The task is to find, among 11 crystals of the Cu3Au type, one whose longitudinal speed of sound is 5.962 km/s within 0.070 km/s. Candidates are calculated one by one with EAM, using LAMMPS 22 Jul 2025.

As a guide, the known mean atomic mass of each candidate is collected in the table that follows.

| candidate | mean atomic mass (u) |
|---|---|
| TaCo3 | 89 |
| AgPt3 | 173 |
| AlAu3 | 154 |
| NiCu3 | 62 |
| Ti3Ag | 63 |
| Co3Au | 93 |
| Fe3Ni | 57 |
| Cu3Pd | 74 |
| CuAg3 | 97 |
| AgAu3 | 175 |
| Ni3Au | 93 |

Within crystals of the Cu3Au type, earlier results show the longitudinal speed of sound mostly falling as the mean atomic mass rises, so that a higher mean atomic mass points to a lower longitudinal speed of sound. This guides the selection.

A first calculation, for AlAu3, yields a longitudinal speed of sound of 3.356 km/s. Below the target as it is, this result calls for a crystal with a lower mean atomic mass. The choice falls on Fe3Ni, with 57 u, which gives 5.986 km/s. This crystal is the one sought, and the search ends after two runs.